# Search among crystals that contain caesium for a target density of states near the Fermi level

The density of states near the Fermi level of 8 crystals that contain caesium is calculated one by one with PBEsol in CP2K until one comes to 0.162 states/eV per atom within 0.030 states/eV per atom. For each candidate, the mean nearest-neighbour distance is known from earlier calculations:

```
candidate                   mean nearest-neighbour distance (Å)
CsTlCl3 (cubic perovskite)                                2.967
CsSbP2 (Fd-3m)                                            3.069
Cs4Si3S3 (Fmm2)                                           2.747
Cs4Si3Te3 (Fmm2)                                          3.009
Cs4Si3Se3 (Fmm2)                                          2.868
CsK (CsCl type)                                           4.953
CsGaTeSe (Pmm2)                                           2.760
CsTlF3 (cubic perovskite)                                 2.556
```

Earlier results for crystals that contain caesium show that those with a larger mean nearest-neighbour distance mostly have a higher density of states near the Fermi level. This trend guides the choice of candidates, and it applies only to crystals that contain caesium.

CsK comes first and gives 0.976 states/eV per atom. The result exceeds the target. Next is CsSbP2, whose mean nearest-neighbour distance is smaller at 3.069 Å, and it gives 0.858 states/eV per atom. This is too high, so a crystal with a smaller mean nearest-neighbour distance is next: Cs4Si3S3, with 2.747 Å. It gives 0.253 states/eV per atom. Above target, so a smaller mean nearest-neighbour distance is needed. CsTlF3, at 2.556 Å, gives 0.191 states/eV per atom. This crystal is the one that was looked for. No further candidates are checked.